The band gap of 15 crystals of three elements is calculated one candidate after another with HSEsol in VASP, until one is within 0.200 eV of 2.558 eV. The geometries were taken from earlier relaxations with PBEsol. The mean atomic mass of each candidate is already known and is listed below.

```
candidate        mean atomic mass (u)
AlBP2 (R3m)                      24.9
Ba2SO (P4/mmm)                   80.7
In2PN (P-4m2)                    68.7
PdSbS (P2_13)                    86.7
PbTiO3 (R3m)                     60.6
AlInAs2 (P3m1)                   72.9
BSbN2 (P-4m2)                    40.1
ZrTiO4 (P-4m2)                   33.8
BaHgTe2 (R-3m)                  148.3
RbLaO2 (R-3m)                    64.1
NaYbSe2 (R-3m)                   88.5
AlGaO3 (R-3)                     28.9
SnSiO4 (C222_1)                  35.1
CdHg2Te3 (P3m1)                 149.4
Hg5Te4Se (Cm)                   159.2
```

Earlier results for crystals of three elements show that those with a higher mean atomic mass mostly have a smaller band gap. This was used to guide the choice.

The search begins with RbLaO2, which gives 4.752 eV.

The value is above the target, and NaYbSe2, with a higher mean atomic mass of 88.5 u, is tried next. It gives 2.625 eV.

The search ends here, as this crystal fits the target. In total, two runs were made.